### Search over thickness of a film with (001) faces for the target work function of VC (rock salt)

At which thickness of a film with (001) faces does the work function of VC (rock salt) come to 4.331 eV, within 0.006 eV? Calculations with PBEsol in VASP answer this. The set of permitted settings is 4.1, 8.2, 12.3 and 16.5 Å. Runs outside this set are not possible.

A first calculation at 8.2 Å returns 4.282 eV. With the value too low and no direction yet known, the next setting is 12.3 Å. Result: 4.327 eV. This is within tolerance of the target, and the search ends.